The aim is to find, among 17 films with (11-20) faces, one with a surface energy of 1.169 J/m², within 0.070 J/m². Candidates are calculated one by one with SevenNet-0+D3(BJ) in SevenNet.

Earlier calculations provide these mean nearest-neighbour distances for the candidates:

```
candidate	crystal structure	film	mean nearest-neighbour distance (Å)
AlGa3Sb2As2(11-20)	P3m1	6.3 Å	2.4986
MgHgTe2(11-20)	R3m	6.9 Å	2.7675
LiTaO3(11-20)	R3c	10.3 Å	1.9046
SiC(11-20)	R3m	6.2 Å	1.7226
La3YO6(11-20)	P3m1	3.8 Å	2.2083
Ga2AsP(11-20)	R3m	5.8 Å	2.3621
CaIn2P2(11-20)	P6_3/mmc	6.0 Å	2.5966
AlGa2N3(11-20)	P3m1	7.9 Å	1.8771
ScCuS2(11-20)	P3m1	7.5 Å	2.2921
InGaZnO4(11-20)	R3m	6.7 Å	1.9504
ScAlInN3(11-20)	P3m1	7.8 Å	2.0570
AlGa4As5(11-20)	R3m	6.0 Å	2.4281
BaNiF6(11-20)	R-3m	3.7 Å	1.9313
AlGa2Sb3(11-20)	P3m1	8.6 Å	2.6359
ZnCdSe2(11-20)	P3m1	8.3 Å	2.4810
AlInCdO4(11-20)	R3m	6.7 Å	1.9769
MgSiN2(11-20)	P3m1	7.8 Å	1.7738
```

Within films with (11-20) faces, earlier results indicate that the surface energy is mostly lower where the mean nearest-neighbour distance is larger. This guides which candidate comes next.

The first run, on Ga2AsP(11-20), yields 0.899 J/m².

Since the result lies below the target, La3YO6(11-20) comes next, with a smaller mean nearest-neighbour distance of 2.2083 Å. Its value is 1.102 J/m².

That matches the target of 1.169 J/m², so this is the crystal sought. The search ends after two runs.